# Pressure as a control on the lattice parameter c of Ga2Cd3Pt3 (Pmm2)

At which pressure does the lattice parameter c of Ga2Cd3Pt3 (Pmm2) come to 5.12 Å, within 0.02 Å? Calculations with PBEsol in VASP are used to answer this. The available settings were limited to 0, 4, 8 and 16 GPa.

With the setting at 0 GPa, the first result is 5.39 Å. It is known that pressure usually shortens the lattice parameters. With the current value too high, this points to 8 GPa, and the result there is 5.11 Å. This is within the tolerance, and the search ends after two runs. Exactly 5.12 Å would, by interpolation between the runs, correspond to about 7.71 GPa.